Among films with (001) faces that contain iron: finding a crystal with a given density of states near the Fermi level

Among 10 films with (001) faces that contain iron, we looked for one with a density of states near the Fermi level of 1.1 states/eV per atom, within 0.1 states/eV per atom. The density of states near the Fermi level was calculated with PBE in GPAW, candidate by candidate.

Earlier calculations gave the mean nearest-neighbour distance of each candidate. The table lists them.

\begin{tabular}{lrrr}
\hline
candidate & crystal structure & film & mean nearest-neighbour distance (Å) \\
\hline
MnFe2CoNi2(001) & P2/m & 6.1 Å & 2.4417 \\
Fe(001) & Fd-3m & 6.1 Å & 2.3733 \\
Ti2Fe(001) & – & 12 Å, Fe at the surface & 2.6546 \\
Mn2Fe2Ni(001) & – & 7 Å, Mn at the surface & 2.5165 \\
SrCdFeO4(001) & – & 12 Å, Cd at the surface & 2.0787 \\
FeMo2As3(001) & – & 10 Å, Fe at the surface & 2.4525 \\
FeRh2(001) & – & 12 Å, Fe at the surface & 2.6322 \\
Fe2NiW2(001) & – & 7 Å, W at the surface & 2.4874 \\
Fe2SiGe(001) & P2\_1 & 13.8 Å & 2.3319 \\
Fe4Ni(001) & – & 7 Å, Fe at the surface & 2.4513 \\
\hline
\end{tabular}

We relied on a trend seen in films with (001) faces that contain iron. Where the mean nearest-neighbour distance was larger, the density of states near the Fermi level was mostly higher too. The next candidate was picked on that basis. FeRh2(001) was calculated first. The density of states near the Fermi level was 1.5 states/eV per atom. Above the target. A crystal with a smaller mean nearest-neighbour distance was needed. We took Fe2NiW2(001) (2.4874 Å), which gave 1.5 states/eV per atom. Too high. The next candidate needed a smaller mean nearest-neighbour distance. Fe2SiGe(001) had 2.3319 Å and gave 0.8 states/eV per atom. The linear estimate gave a mean nearest-neighbour distance of about 2.3985 Å. Fe(001), at 2.3733 Å, was the nearest candidate left. Its result was 1.1 states/eV per atom. That was within the tolerance, so this crystal was the one sought. No more crystals were tried.